The minimum direct gap of Al4C3 (R-3m) depends on the shear strain between [0001] and [11-20], and rVV10 runs in VASP 6.6.1 are used to find where it reaches 2.05 eV, within 0.01 eV. Calculations can be performed at 0, +1.8, +3.6 and +5.4 % only.

The initial run is made at 0 % and gives 2.14 eV.
With the first run at an end of the range and its value too high, only one direction is left to explore. The workflow continues with +3.6 %: 2.08 eV.
The last two runs define a straight line that meets the target at about +5.4 %. The nearest possible setting, +5.4 %, yields 2.05 eV.
That lies within the tolerance, which ends the search.